The question is which pressure brings the volume per atom of VC (rock salt) to 8.497 Å³, within 0.010 Å³. Calculations with PBEsol in GPAW answer it. The available settings are limited to 0, 3, 6 and 12 GPa.

Run 1 at 0 GPa yields 8.800 Å³. The value is too high. Since pressure lowers the volume per atom, the next setting is 3 GPa, which gives 8.721 Å³. By a linear estimate the target lies at about 11.5 GPa. The next run is at the nearest available setting, 12 GPa: 8.502 Å³. This is within tolerance. The search ends.